The aim is a volume per atom of 9.980 Å³ for SiGe2SnO8 (Pmmm), within 0.010 Å³, by changing the strain along [010] under uniaxial stress. Each setting was calculated with MACE-MPA-0+D3(BJ), using MACE 0.3.16. Since the calculations can only be done at -2, -1, 0, +1 and +2 %, the question really comes down to which of these settings gets closest.

At 0 %, the starting point, the result is 9.845 Å³. The current result is too low, and stretching a crystal usually gives it more volume. Putting those two together, the next setting to try was +2 %. It gave 9.987 Å³. That is close enough to 9.980 Å³, so no further runs were needed.